The ionisation energy of 13 films with (100) faces is not yet known. One with 4.35 eV, within 0.10 eV, is wanted. They are calculated one at a time with LDA in CP2K 2026.2. The band gap of each candidate is known from earlier calculations. The table lists it.

| candidate | crystal structure | film | band gap (eV) |
|---|---|---|---|
| MgGe3SnO8(100) | – | 10 Å, Sn at the surface | 3.396 |
| ZrO2(100) | P4_2/nmc | 5.4 Å | 2.485 |
| SiGe(100) | Iba2 | 6.8 Å, H-capped | 0.615 |
| In3As2P(100) | C2 | 12.6 Å | 0.693 |
| BSbO4(100) | I-4 | 9.6 Å | 2.472 |
| MgZnGe3O8(100) | – | 10 Å, Zn at the surface | 3.196 |
| SiO2(100) | rutile | 10.6 Å | 4.876 |
| SiGe4(100) | C2/m | 11.4 Å, H-capped | 1.046 |
| RbAsC2N2(100) | – | 9 Å, As at the surface | 2.439 |
| GaInSeS(100) | Pmn2_1 | 7.7 Å | 1.112 |
| SiGe5(100) | Imm2 | 6.0 Å, H-capped | 1.494 |
| ScBSe3(100) | I-4m2 | 3.6 Å | 0.400 |
| SiGeN2O(100) | P2_1 | 19.1 Å | 3.334 |

The candidates are films with (100) faces. In earlier results for such crystals, a larger band gap mostly went with a higher ionisation energy. This rule guides the search.

The first calculation, for RbAsC2N2(100), gives 4.80 eV.

The value is too high. So the next pick is SiGe5(100), whose band gap is smaller, at 1.494 eV. It gives 4.30 eV.

This crystal matches the target. The search ends after two runs.